### A search through films that contain oxygen for a given ionisation energy

This search covers 14 films that contain oxygen. The goal is an ionisation energy of 8.5 eV, within 0.1 eV. Candidates are calculated one at a time with PBEsol in Quantum ESPRESSO.

Earlier calculations give the mean nearest-neighbour distance of every candidate. These values are listed below.

```json
[
  {"candidate": "ZnCdO2(010)", "crystal structure": "Cm", "film": "5.1 Å", "mean nearest-neighbour distance (Å)": 1.96},
  {"candidate": "GeO2(100)", "crystal structure": "rutile", "film": "6.6 Å", "mean nearest-neighbour distance (Å)": 1.85},
  {"candidate": "Mg3Zn2O5(100)", "crystal structure": "C2/m", "film": "17.3 Å", "mean nearest-neighbour distance (Å)": 2.04},
  {"candidate": "NbCoO4(100)", "crystal structure": "C2/m", "film": "5.8 Å", "mean nearest-neighbour distance (Å)": 1.89},
  {"candidate": "Ga2O3(100)", "crystal structure": "C2/m", "film": "17.9 Å", "mean nearest-neighbour distance (Å)": 1.87},
  {"candidate": "Sc2BiBrO4(101)", "crystal structure": "P4/mmm", "film": "3.6 Å", "mean nearest-neighbour distance (Å)": 2.09},
  {"candidate": "CaSnO3(0001)", "crystal structure": "R-3", "film": "5.1 Å", "mean nearest-neighbour distance (Å)": 2.10},
  {"candidate": "TiO2(110)", "crystal structure": "rutile", "film": "13.0 Å", "mean nearest-neighbour distance (Å)": 1.86},
  {"candidate": "TaNO(100)", "crystal structure": "C2/m", "film": "18.7 Å", "mean nearest-neighbour distance (Å)": 1.93},
  {"candidate": "YMnO3(100)", "crystal structure": "Pnma", "film": "8.4 Å", "mean nearest-neighbour distance (Å)": 1.96},
  {"candidate": "NaLiV2O6(001)", "crystal structure": "C2/c", "film": "8.0 Å", "mean nearest-neighbour distance (Å)": 1.79},
  {"candidate": "ZnO(001)", "crystal structure": "rock salt", "film": "6.4 Å", "mean nearest-neighbour distance (Å)": 2.12},
  {"candidate": "LiNbO3(0001)", "crystal structure": "R-3", "film": "9.4 Å", "mean nearest-neighbour distance (Å)": 1.92},
  {"candidate": "SrO(110)", "crystal structure": "rock salt", "film": "7.2 Å", "mean nearest-neighbour distance (Å)": 2.36}
]
```

For films that contain oxygen, earlier results link two properties. A larger mean nearest-neighbour distance mostly comes with a lower ionisation energy. We pick candidates with this in mind.

First comes Sc2BiBrO4(101). The calculated ionisation energy is 5.8 eV.

The result is below the target. The next candidate should have a smaller mean nearest-neighbour distance. We take GeO2(100), whose mean nearest-neighbour distance is 1.85 Å. It gives 8.5 eV.

This crystal meets the tolerance. The search ends after two runs.